Let us find the strain along [100] under uniaxial stress at which LiBeAs (P4/nmm) reaches a density of 3.515 g/cm³, to within 0.006 g/cm³. We try settings one at a time, calculating each with UPET at the PET-OMat-S level. Only the settings -2, -1, 0, +1 and +2 % are open to us, so we work with these.

At +1 %, the first calculation gives 3.452 g/cm³. So far the result is too low. Here it helps that stretching a crystal usually lowers its density. Following that, we move to -1 %, which gives 3.503 g/cm³. The last step went the right way but not far enough, so we go further to -2 %. This gives 3.533 g/cm³. The target of 3.515 g/cm³ lies between the results for -2 % and -1 %, which are neighbours among the available settings, but neither result is within the tolerance. The closest is -1 %, with 3.503 g/cm³. A straight line between the two results would reach the target at about -1.4 %.